# Maximum gap near the Fermi level as the selection criterion among germanium-doped crystals

Which of 12 germanium-doped crystals has a maximum gap near the Fermi level of 0.97 eV, within 0.10 eV? To answer this, r2SCAN+rVV10 calculations in the unnamed code were run for one candidate at a time.

Earlier calculations had already given the distance to the site's neighbours for every candidate. These values are shown in the table.

| candidate | crystal structure | defect | mean distance to neighbours (Å) |
|---|---|---|---|
| SiC | P6_3mc | Ge-doped, cell of 32 atoms | 1.95 |
| WS2 | P6_3/mmc | Ge-doped, cell of 24 atoms | 2.62 |
| Ca2SnO4 | Pbam | Ge-doped, cell of 56 atoms | 1.97 |
| Sn2Sb2Te4S | P-3m1 | Ge-doped, cell of 36 atoms | 3.04 |
| Ga3InN4 | P6_3mc | Ge-doped, cell of 32 atoms | 1.91 |
| Sb2S3 | Pnma | Ge-doped, cell of 40 atoms | 2.54 |
| LaNbO4 | I4_1/a | Ge-doped, cell of 48 atoms | 1.78 |
| AlGa2In3N6 | Cm | Ge-doped, cell of 36 atoms | 1.90 |
| ZnTe | wurtzite | Ge-doped, cell of 36 atoms | 2.85 |
| AlGa5N6 | P3m1 | Ge-doped, cell of 48 atoms | 1.91 |
| SiS2 | Ibam | Ge-doped, cell of 48 atoms | 2.22 |
| Ta2O5 | C2/c | Ge-doped, cell of 28 atoms | 1.90 |

The search drew on earlier results for germanium-doped crystals, in which a larger distance to the site's neighbours mostly coincided with a smaller maximum gap near the Fermi level. For Ge-doped Ta2O5, the first candidate, the result was 2.92 eV. The result lay above the target. The next candidate, Ge-doped Sb2S3, had a larger distance to the site's neighbours (2.54 Å) and gave 0.97 eV. It matched 0.97 eV within the tolerance, which identified it as the crystal looked for. The search took two runs.